For WMoO4 (Cm), the pressure is to be found at which the lattice parameter a comes to 9.654 Å ± 0.020 Å. Each setting is calculated with PBE+D3(BJ) in VASP. Within this protocol, a run can be made at each of 0, 1, 2, 3 and 4 GPa, and at no setting outside this list.

At 1 GPa, the starting point, the calculation gives 9.946 Å. Because pressure usually shortens the lattice parameters, a result that is too high tells us which side to search next. The protocol takes 2 GPa and obtains 9.835 Å. From the last two results a linear estimate of 3.6 GPa follows. The nearest available setting to this is 4 GPa, which gives 9.663 Å. This value satisfies the tolerance, so the protocol stops at this point.

The table below lists all runs described above, in the order in which they were carried out.

| pressure (GPa) | a (Å) |
|---|---|
| 1 | 9.946 |
| 2 | 9.835 |
| 4 | 9.663 |